**Crystals of space group Imm2 with a specified maximum zone-centre phonon frequency without LO shift**

Target: maximum zone-centre phonon frequency without LO shift = 737 cm⁻¹ ± 20 cm⁻¹. Candidates: 13 crystals of space group Imm2. Method: r2SCAN in VASP 6.6.1, one candidate per run.

For every candidate the mean atomic mass is available in advance:

| candidate | mean atomic mass (u) |
|---|---|
| Al2InSb3 | 89.0 |
| B3PN2 | 15.2 |
| AlIn2Sb3 | 103.7 |
| Si2Sn | 58.3 |
| GaB2As3 | 52.7 |
| Al2InP2N | 40.8 |
| Al3As2P | 43.6 |
| GaIn2SbN2 | 74.9 |
| GaIn2SbAs2 | 95.2 |
| Ga3AsP2 | 57.7 |
| Al3Sb2As | 66.6 |
| GaIn2SbP2 | 80.5 |
| GaIn2Sb2As | 103.0 |

Rule from earlier results, limited to crystals of space group Imm2: a higher mean atomic mass mostly goes with a lower maximum zone-centre phonon frequency without LO shift. This rule guides the choice.

The first run, on GaIn2Sb2As, yields 223 cm⁻¹. Too low. Next: Al2InP2N, with a lower mean atomic mass (40.8 u). Result: 723 cm⁻¹. With this result the crystal matches the target of 737 cm⁻¹ within the tolerance, and the search stops.